Locating a crystal with a set density of states near the Fermi level among crystals of the CdI2 type that contain selenium

Which of 10 crystals of the CdI2 type that contain selenium has a density of states near the Fermi level of 0.549 states/eV per atom, within 0.030 states/eV per atom? The density of states near the Fermi level is calculated with PBE+D3(BJ) in GPAW, one candidate at a time. Earlier calculations provide the volume per atom listed below for each candidate.

```
candidate  volume per atom (Å³)
RhSe2                      18.9
TiSe2                      20.5
NbSe2                      20.6
GeSe2                      22.1
MoSe2                      19.5
TaSe2                      21.0
FeSe2                      17.8
ZnSe2                      19.5
PtSe2                      19.7
RuSe2                      18.8
```

The choice is guided by earlier results for crystals of the CdI2 type that contain selenium: a larger volume per atom usually comes with a lower density of states near the Fermi level.

The search starts with RuSe2, which gives 1.224 states/eV per atom.

This is too high, so the next candidate has a larger volume per atom: TaSe2, with 21.0 Å³. It gives 0.484 states/eV per atom.

The last two results, joined by a straight line, suggest a volume per atom of about 20.8 Å³. The nearest candidate still available is NbSe2 at 20.6 Å³. It gives 0.546 states/eV per atom.

That is close enough to the target, and this crystal is the one looked for.